**Searching selenium-doped crystals for a chosen change in volume per atom**

In this example, the question is which of 10 selenium-doped crystals has a change in volume per atom of 4.907 %, within 0.200 %. We calculate the change in volume per atom for one candidate at a time, using PBEsol in the unnamed code. Earlier calculations give the distance to the site's neighbours of each candidate, listed in the table below.

<table>
<tr><th>candidate</th><th>crystal structure</th><th>defect</th><th>mean distance to neighbours (Å)</th></tr>
<tr><td>GaIn2Sb3</td><td>Imm2</td><td>Se-doped, cell of 30 atoms</td><td>2.72</td></tr>
<tr><td>MgZn3O4</td><td>P3m1</td><td>Se-doped, cell of 32 atoms</td><td>2.34</td></tr>
<tr><td>MgAl2O4</td><td>spinel</td><td>Se-doped, cell of 56 atoms</td><td>2.37</td></tr>
<tr><td>Ti2N</td><td>I4_1/amd</td><td>Se-doped, cell of 30 atoms</td><td>2.32</td></tr>
<tr><td>MgTe</td><td>NiAs type</td><td>Se-doped, cell of 48 atoms</td><td>2.83</td></tr>
<tr><td>ScS</td><td>rock salt</td><td>Se-doped, cell of 32 atoms</td><td>2.69</td></tr>
<tr><td>BaN2</td><td>C2/c</td><td>Se-doped, cell of 24 atoms</td><td>1.81</td></tr>
<tr><td>Nb3P2C</td><td>R32</td><td>Se-doped, cell of 24 atoms</td><td>2.53</td></tr>
<tr><td>GaIn2AsN2</td><td>Imm2</td><td>Se-doped, cell of 30 atoms</td><td>2.66</td></tr>
<tr><td>Ga2In6As7P</td><td>Pm</td><td>Se-doped, cell of 32 atoms</td><td>2.73</td></tr>
</table>

Here a trend helps: among selenium-doped crystals, a larger distance to the site's neighbours mostly goes with a smaller change in volume per atom, according to earlier results. This guides which candidate to try next. The first candidate is Se-doped ScS, and its change in volume per atom comes out as 0.997 %. That falls short, so the next candidate is Se-doped Ti2N, with a smaller distance to the site's neighbours of 2.32 Å. Its result is 5.042 %. Here we have found the crystal we wanted, after two runs.